The search covered 13 crystals of space group P4/nmm, and the aim was a maximum zone-centre phonon frequency without LO shift of 109.9 cm⁻¹, within 10.0 cm⁻¹. The maximum zone-centre phonon frequency without LO shift was obtained for each candidate in turn with LDA in GPAW 26.7.0.

Values of the volume per atom, known for each candidate from earlier work, are given in the table below.

| candidate | volume per atom (Å³) |
|---|---|
| KLiS | 19.90 |
| LiBeAs | 13.78 |
| LiZrSiP | 14.97 |
| SrZnAsF | 17.90 |
| NaAgSe | 20.13 |
| KPbSb | 35.75 |
| TiBrCl | 20.15 |
| ZrSiS | 16.22 |
| NaCuS | 15.64 |
| TiCu | 13.38 |
| NaLiSe | 18.79 |
| CsLiSe | 26.56 |
| GeO | 13.03 |

For crystals of space group P4/nmm, earlier work had found that the maximum zone-centre phonon frequency without LO shift tended to be lower when the volume per atom was larger. This served as a guide in choosing candidates.

1. The search began with SrZnAsF, which gave 308.0 cm⁻¹.
2. Too high a value led to CsLiSe, whose volume per atom of 26.56 Å³ was larger. The calculation gave 358.4 cm⁻¹.
3. The result for CsLiSe moved away from the target, against the rule of thumb, so the volume per atom was not all that counted. The search went on. Since the result was too high, the search moved to KPbSb, a crystal with a larger volume per atom of 35.75 Å³. Its value was 115.2 cm⁻¹.

This result met the target of 109.9 cm⁻¹ within the tolerance, so the crystal sought had been identified after three runs.